At which share of Nb replaced by W does the transverse speed of sound of Nb (bcc) reach 1.613 km/s, within 0.050 km/s? Calculations with PET-MAD-S 1.6 in UPET are used to answer this question. Calculations are available only at the following settings: 25, 50, 75 and 100 %.

Starting at 75 % gives a value of 2.493 km/s.
This is too high, and a single run does not show which way to go, so a second run is made at 100 %. It gives 2.562 km/s.
The last step went the wrong way, so the next run is at 50 %, on the other side. It gives 2.064 km/s.
A straight line through the previous two results meets the target at approximately 5 %. Running at the nearest available setting, 25 %, gives 1.623 km/s.
This meets the target within the tolerance, and four runs were needed in all.

The table below lists every run described above, in the order in which the runs were carried out.

| share replaced (%) | transverse speed of sound (km/s) |
|---|---|
| 75 | 2.493 |
| 100 | 2.562 |
| 50 | 2.064 |
| 25 | 1.623 |